Matching a wanted volume per atom within crystals that contain vanadium

We search 11 crystals that contain vanadium for a volume per atom of 12.805 Å³, within 0.500 Å³, calculating one candidate after another with PBEsol in the unnamed plane-wave code. Here is the mean atomic mass of every candidate, which we know beforehand.

```
candidate       mean atomic mass (u)
VN2 (I4/mcm)                    26.3
VN2 (P1)                        26.3
VI3 (P6_3/mmc)                 107.9
VWC2 (R-3m)                     64.7
VO2 (rutile)                    27.6
LiVC2O6 (R-3)                   17.8
NaVSe2 (R-3m)                   58.0
VSi2 (I4/mmm)                   35.7
VO2 (C2/m)                      27.6
V2N3 (P-3m1)                    28.8
TaVN2 (P4/mmm)                  65.0
```

Earlier results for crystals that contain vanadium show that those with a higher mean atomic mass mostly have a larger volume per atom. We use this to choose the next candidate.

Starting with VN2 (I4/mcm), we get 7.428 Å³. That is too low, so the next pick has a higher mean atomic mass: VSi2, at 35.7 u. It gives 12.502 Å³. VSi2 gives 12.502 Å³, close enough to 12.805 Å³, and we stop after two runs.